At which biaxial strain in the (001) plane does the in-plane stress of ZrSiGe2O8 (C2) reach 0.308 GPa, within 0.070 GPa? PBE calculations in CP2K 2026.2 answer this. No setting other than -3, -1.5, +1.5 and +3 % can be run.

The first run, at +3 %, gives 0.764 GPa. The value so far is too high. Since more stretching needs more tensile stress, the next run uses -1.5 %, which gives -0.344 GPa.

A straight line through the two latest results meets the target near +1.1 %, so the next run uses +1.5 % and gives 0.351 GPa. That result meets the target of 0.308 GPa within the tolerance. The search stops after three runs.